This search looks for the biaxial strain in the (0001) plane that gives ScNbPS2 (R3m) a mean nearest-neighbour distance of 2.474 Å, allowing 0.001 Å. All runs are done in VASP with PBE+D3(BJ). The settings at which a run can be performed are -1.5, -1, -0.5 and 0 %, and no intermediate values are available.

At 0 %, the first calculation yields 2.484 Å. So far the result is too high. It is known that stretching a crystal usually moves its atoms apart. The next setting is therefore -0.5 %, and it yields 2.481 Å. A straight line through the two latest results gives about -1.67 %. The nearest setting that can be used is -1.5 %. It gives 2.474 Å. That lies within the tolerance, so no further run is needed. Total: three runs.